**Searching crystals that contain bismuth for a chosen formation energy**

This example shows how to search 11 crystals that contain bismuth for a formation energy of -0.5745 eV/atom, to within 0.0600 eV/atom, by calculating the formation energy of one candidate at a time with SevenNet-l3i5 in SevenNet 0.13.0.

Before we begin, it helps to look at the volume per atom of each candidate, known from earlier calculations.

```
candidate,structure,volume per atom (Å³)
SrBiSbO6,P312,15.951
Os2Bi2O7,Fd-3m,12.983
CaTa2Bi2O9,I4/mmm,13.727
ScAlBi2O6,P4/mmm,12.195
NaLiBi2O6,R3,14.088
Ga2BiSe4,P4/nnc,28.971
NdPdBi,half-Heusler,26.984
Tl3BiF6,Fm-3m,23.457
K2BiSbTe4,C2/m,37.431
AlBiO4,P3_221,16.355
AlRuBi2O6,R-3,11.879
```

We can use earlier results for crystals that contain bismuth here: those with a larger volume per atom mostly have a higher formation energy, so this guides the choice.

We start with Tl3BiF6, whose formation energy comes out as -2.0181 eV/atom.

The result is below the target, so the next candidate should have a larger volume per atom. We choose Ga2BiSe4, with 28.971 Å³, and get -0.5423 eV/atom.

This lies within the tolerance, so we have found our crystal after two runs.